### Which share of P replaced by As gives GaIn3P4 (Amm2) the wanted transverse speed of sound

Question: which share of P replaced by As brings the transverse speed of sound of GaIn3P4 (Amm2) to 2.487 km/s, within 0.020 km/s? Method: PBEsol in the unnamed code. The choice of setting is limited to 0, 25, 50, 75 and 100 %.

The first calculation is done at 100 %. It gives 2.275 km/s.

The first run sat at the edge of the available settings. It came out too low. Settings on only one side are left to try. The run with 50 % gives 2.484 km/s.

The search ends here, after two runs. The result is within the tolerance.